This search goes through 9 crystals of three elements, calculating one band gap at a time with HISS in the unnamed code, until one comes within 0.20 eV of 2.33 eV. Note the two steps: the structures were relaxed with HSE06, and the properties were calculated afterwards with a different method. The following table shows the known mean atomic mass of each candidate.

| candidate | mean atomic mass (u) |
|---|---|
| MgTiO3 (R3c) | 24 |
| CoAs2O6 (P-31m) | 34 |
| Pb7Se2S5 (C2/m) | 126 |
| CdSn4Se5 (I4/m) | 98 |
| ZnCd5Se6 (C2) | 92 |
| ZnSiO3 (R-3) | 28 |
| Ca2Ge3O8 (C2/m) | 33 |
| MgHgTe2 (I-42d) | 120 |
| MgSiO3 (Cmcm) | 20 |

For crystals of three elements, a higher mean atomic mass has mostly gone together with a smaller band gap in earlier results, and this helps us decide which candidate to try.

For CdSn4Se5, the first candidate, the calculated band gap is 0.47 eV.

That is too low. Moving to a lower mean atomic mass, we take ZnCd5Se6, whose mean atomic mass is 92 u. Its result is 1.31 eV.

The value falls short of the target, so we go to a lower mean atomic mass. For CoAs2O6 (mean atomic mass 34 u), the result is 5.50 eV.

The search ends without finding the crystal. As the rule guiding the search and the results so far suggest, its mean atomic mass should be between 34 u and 92 u. No candidate that has not yet been tried lies in this interval. Of the crystals computed, ZnCd5Se6 gave the closest value, 1.31 eV.